# Finding the pressure at which Na2S (P6_3/mmc) reaches a given mean nearest-neighbour distance

Exercise: at which pressure does the mean nearest-neighbour distance of Na2S (P6_3/mmc) reach 2.85 Å, within 0.01 Å? We answer this with CHGNet 0.3.0 calculations in the chgnet package. Consider only 0, 2, 4 and 8 GPa, since runs at any other setting are not possible here.

The run at 0 GPa returns 2.87 Å. The value so far is too high. Since pressure usually brings the atoms closer together, the next setting is 4 GPa. It gives 2.78 Å. Since the target falls between the values at 0 GPa and 4 GPa, we try 2 GPa, which lies in between, and obtain 2.81 Å. The target 2.85 Å is bracketed by the adjacent settings 0 GPa and 2 GPa, but no setting gives a result within the tolerance. Of the two, 0 GPa is closer, at 2.87 Å. A linear estimate places the target at about 0.7 GPa.